We now use VASP 6.6.1 and PBEsol to find out at what thickness of a film with (10-10) faces the density of states near the Fermi level of Ti (hcp) comes to 2.1 states/eV per atom, allowing a tolerance of 0.1 states/eV per atom. These calculations start from crystal structures that had been relaxed with another method, namely PBE. We are limited to a fixed set of settings here, namely 5.1, 7.6, 10.2 and 12.7 Å, so no other values can be chosen.

A first run at 12.7 Å returns 1.6 states/eV per atom. As the first run was made at an end of the range and fell short, there is just one direction left to explore. Trying 7.6 Å gives 1.8 states/eV per atom. The last step went the right way but not far enough, so we go further, to 5.1 Å. This gives 2.1 states/eV per atom. That falls within the tolerance, and the search is complete.